The task is to find the pressure at which the mean nearest-neighbour distance of Mg2IBr3 (P3m1) reaches 2.707 Å, within 0.002 Å. This is answered by calculations with PET-OMat-S+D3(BJ) in UPET. Calculations can be carried out only at the following settings: 0, 1, 2 and 3 GPa.

Starting at 0 GPa, the calculation gives 2.724 Å. With the value too high, the choice of the next setting follows from physics: pressure usually brings the atoms closer together. The run at 2 GPa gives 2.689 Å. Drawing a straight line through the last two points puts the target near 1.0 GPa. The next run is therefore made at 1 GPa, the nearest available setting, and gives 2.706 Å. The result agrees with the target of 2.707 Å within the tolerance, so the search is complete after three runs.